This search concerns BeTe (wurtzite) and its minimum direct gap. The target is 2.400 eV, with a tolerance of 0.030 eV. The setting to vary is the thickness of a film with (11-20) faces, and the runs use PBEsol in SIESTA 5.4.2. The geometries come from an earlier relaxation with PBE, a separate method. The available settings are limited to 4, 8, 12 and 16 Å.

We begin with a run at 12 Å. This gives 2.464 eV.

This is too high. With one run, the right direction is unknown. The second run uses 16 Å. Its result is 2.381 eV. This is within the tolerance of the target. The search stops here.